# Screening crystals of space group R-3m by shear modulus

Among 10 crystals of space group R-3m, the aim was a shear modulus of 22.4 GPa to within 3.0 GPa. Each candidate was calculated in turn with rev-vdW-DF2 in CP2K.

The formation energy of each candidate was known from earlier calculations:

| candidate | formation energy (eV/atom) |
|---|---|
| Sc2Te2Se | −1.4715 |
| Bi2TeS2 | −0.3480 |
| CsSr4 | 0.0615 |
| ScInN2 | −0.9912 |
| Ge2SeS | −0.3503 |
| Hf3TiTe8 | −0.8229 |
| CaHfAs2 | −1.1973 |
| ScGaN2 | −1.1500 |
| Ga2Te2Se | −0.2912 |
| YAlN2 | −1.4893 |

Earlier results for crystals of space group R-3m showed that those with a higher formation energy mostly had a lower shear modulus, and this guided the choice. First, Ga2Te2Se was calculated and gave 12.0 GPa. The value fell short of the target, so we moved to a lower formation energy and took Bi2TeS2 (−0.3480 eV/atom), which gave 22.4 GPa. This crystal was the one sought, which ended the search.